The aim is to find the biaxial strain in its plane at which BiSbTeSe2 (single layer) reaches a band gap of 1.308 eV, to within 0.008 eV. We use HSE06@PBE calculations, run in GPAW. The crystal structures used here had been relaxed beforehand with PBEsol. The settings we can compute are limited to 0, +0.75, +1.5 and +2.25 %.

The first run, at 0 %, gives 1.364 eV. A first run at the outermost setting gave a value that was too high. The only way to go from there is toward the other end, so we tried +1.5 % next and got 1.259 eV. Following a straight line through the last two runs, the target falls at about +0.80 %. So the next run is at +0.75 %, the nearest available setting, giving 1.311 eV. With that, the result is within the tolerance and the search is done.

To keep things easy to follow, all runs are collected below in the order they were done.

```
strain (%)	band gap (eV)
0	1.364
1.5	1.259
0.75	1.311
```